The aim is to find the biaxial strain in the (010) plane at which ZrTiPb2O6 (Pmm2) has a density of 7.913 g/cm³ (tolerance 0.010 g/cm³). Calculations were run with PBEsol in VASP. The available settings are limited to 0, +0.5, +1 and +1.5 %.

The first run, at +1 %, gives 7.837 g/cm³.

The value so far is too low. Since stretching a crystal usually lowers its density, the next run used 0 %, which gave 7.940 g/cm³.

The runs at 0 % and +1 % enclose the target, so the next setting is +0.5 %, between them. The result is 7.888 g/cm³.

Neither 0 % nor +0.5 % gives a result within the tolerance, although 7.913 g/cm³ lies between them. Of the two, +0.5 % is nearer, with 7.888 g/cm³. A linear estimate between the two results puts the target at about +0.26 %.